**Control of the band gap of AlGa2In3N6 (P3m1) by shear strain between [11-20] and [1-100]**

We sought the shear strain between [11-20] and [1-100] at which the band gap of AlGa2In3N6 (P3m1) reaches 2.02 eV, within 0.01 eV, using PBE0@PBE calculations in GPAW. All structures were first relaxed with PBEsol, a method other than the one used here. Calculations are available only at 0, +1.5, +3 and +4.5 %.

The first run, at 0 %, gave 2.13 eV.

The search began at an extreme setting. That run gave a value above the target. All remaining candidates therefore lie on one side. The next run, at +3 %, gives 2.06 eV.

The last two runs define a straight line that meets the target at roughly +4.7 %. The nearest setting we could use was +4.5 %, and it gave 2.02 eV.

This meets the tolerance. In total, the search required three runs.